We are looking among 12 films that contain titanium for one with a density of states near the Fermi level of 1.37 states/eV per atom, give or take 0.04 states/eV per atom. Each candidate is calculated separately with PBE in the unnamed plane-wave code.

The table shows the mean nearest-neighbour distance of every candidate, taken from earlier calculations.

| candidate | crystal structure | film | mean nearest-neighbour distance (Å) |
|---|---|---|---|
| TiFeB2(110) | Pmn2_1 | 8.0 Å | 1.957 |
| TiTa3(110) | Fm-3m | 4.7 Å | 2.663 |
| TiSi(100) | Pnma | 9.8 Å | 2.463 |
| TiAlCu2(110) | P4mm | 10.3 Å | 2.513 |
| TiNbO4(010) | Cmmm | 10.2 Å | 1.946 |
| Ti2Ta9(111) | – | 10 Å, Ti at the surface | 2.721 |
| TiTaN2(10-10) | P-3m1 | 10.2 Å | 2.125 |
| ZrTiC2(110) | P4/mmm | 11.4 Å | 2.211 |
| HfTiCN(11-20) | R3m | 4.7 Å | 2.104 |
| Ti3NbAl2C2(11-20) | P3m1 | 4.6 Å | 2.223 |
| TiFeCo2(110) | – | 8 Å, Ti at the surface | 2.420 |
| Hf2TiWC4(010) | C2/m | 7.9 Å | 2.114 |

In earlier results for films that contain titanium, the density of states near the Fermi level was mostly higher where the mean nearest-neighbour distance was larger. This tells us which candidate to try next.

The first candidate is TiSi(100), and its density of states near the Fermi level comes out as 0.58 states/eV per atom. That is too low, so the next pick has a larger mean nearest-neighbour distance: TiTa3(110), at 2.663 Å. It gives 1.35 states/eV per atom. This is the crystal we were after, found after two runs.